The task is to find, among 13 crystals that contain chromium, a crystal whose transverse speed of sound is 3.0 km/s within 0.1 km/s. Each candidate is calculated in turn with PET-OMat-S, using UPET. Earlier calculations have provided the volume per atom for every candidate. These are collected in the following table.

| candidate | volume per atom (Å³) |
|---|---|
| CrPtTe2 (P-3m1) | 21.9 |
| V2CrRh5 (Cm) | 13.6 |
| Ti6CrSiC4 (P-6m2) | 12.1 |
| CrW (Cmmm) | 14.1 |
| TiCrH (Amm2) | 10.1 |
| CrPdPt3 (Cm) | 15.0 |
| CrMoC2S2 (P2/m) | 13.4 |
| MnCr5 (Cmmm) | 11.5 |
| Nb3CrC2 (Cm) | 13.3 |
| MnCrP2 (P-3m1) | 12.5 |
| Nb2CrMoN2 (P2_1/m) | 12.0 |
| TiCrN2 (Imma) | 9.2 |
| CrAlMo4N6 (R3) | 9.6 |

Earlier results for crystals that contain chromium show that those with a larger volume per atom mostly have a lower transverse speed of sound. We use this to guide the choice.

The first candidate is Ti6CrSiC4, whose transverse speed of sound comes out at 4.8 km/s.

Since the value is too high, we choose CrPdPt3, with a larger volume per atom of 15.0 Å³, and obtain 2.2 km/s.

The straight line through the last pair of results reaches the target at a volume per atom of about 14.1 Å³. We therefore take CrW, whose volume per atom is 14.1 Å³, and find 3.0 km/s.

So this is the crystal we were seeking, and no further candidates need be examined.